Calculations with LDA in VASP 6.6.1, one candidate at a time, are used to find which of 11 point defects in crystals that contain silicon has a substitution energy of 3.88 eV, within 0.20 eV.

We start from known values. The change in volume per atom of each candidate has been calculated before, and the table shows the results.

```
candidate,crystal structure,defect,change in volume (%)
Si3Ge3N8,C2,"Sb-doped, cell of 28 atoms",3.439
Y2Ni2SiTe,R3m,"Hf-doped, cell of 24 atoms",-1.342
La3Si3Sb,P-6m2,"Sn-doped, cell of 28 atoms",-0.070
Si11Ge,P3m1,"N-doped, cell of 48 atoms",-2.866
MgSiN2,Pna2_1,"O-doped, cell of 32 atoms",1.266
Si3Ge5,P3m1,"Al-doped, cell of 32 atoms",0.250
MgSiO3,C2/m,"Cl-doped, cell of 30 atoms",6.427
Si2GeO6,C2,"Ga-doped, cell of 36 atoms",0.973
Si5SnC6,P3m1,"N-doped, cell of 48 atoms",-0.339
TiSi2,Cmcm,"Ta-doped, cell of 30 atoms",0.499
Si7Ge,R3m,"Sb-doped, cell of 32 atoms",1.196
```

We can be guided by a trend seen before in point defects in crystals that contain silicon: those with a larger change in volume per atom mostly have a higher substitution energy.

We start with N-doped Si11Ge. The calculation gives 0.60 eV.

We are below the target, so we move to Ga-doped Si2GeO6, with a larger change in volume per atom of 0.973 %. Its result is 2.23 eV.

This is too low, so we turn to a crystal with a larger change in volume per atom: Sb-doped Si3Ge3N8, with 3.439 %. It gives 3.91 eV.

The result fits the target of 3.88 eV, so this is the crystal we wanted. In all, the search took three runs.